At what strain along [111] under uniaxial stress does the minimum direct gap of GaN (zinc blende) reach 1.70 eV, within 0.01 eV? Calculations with PBE in PySCF are used to answer this. The crystal structures had previously been relaxed with PBEsol. The available runs are limited to the settings 0, +0.5, +1 and +1.5 %.

Starting at 0 %, one obtains 1.74 eV.

At the extreme setting used first, the value was too high. This leaves only the settings on one side to be tried. The run at +0.5 % gives 1.70 eV. This falls within the tolerance of the target, so the search ends.